**Finding the pressure that gives In5Bi3 (I4/mcm) a chosen lattice parameter a**

The aim is to find the pressure that gives In5Bi3 (I4/mcm) a lattice parameter a of 8.32 Å, to within 0.01 Å. Runs with r2SCAN in VASP 6.6.1 settle the question. Runs are available only at the following settings: 0, 1, 2 and 4 GPa.

The first run, at 1 GPa, gives 8.36 Å. At this point the value is too high. We know that pressure usually shortens the lattice parameters. Following that, the next choice is 2 GPa, and the result is 8.32 Å. The run at 2 GPa, with 8.32 Å, meets the target. The search needed two runs.